## Finding the share of Ti replaced by Hf that gives TiN (rock salt) a chosen Young's modulus

At which share of Ti replaced by Hf does the Young's modulus of TiN (rock salt) come to 468.3 GPa, within 3.0 GPa? The following runs with PBEsol in VASP 6.6.1 settle this. In this workflow the setting can take the values 0, 25, 50, 75 and 100 % and nothing in between.

A first run at 75 % yields 442.0 GPa. That falls short of the target. To learn which way to move, we run a second calculation at 50 % and obtain 452.6 GPa. That step helped but did not reach the target. A run further on, at 25 %, gives 469.4 GPa. With that, the target is reached within the tolerance and the workflow stops.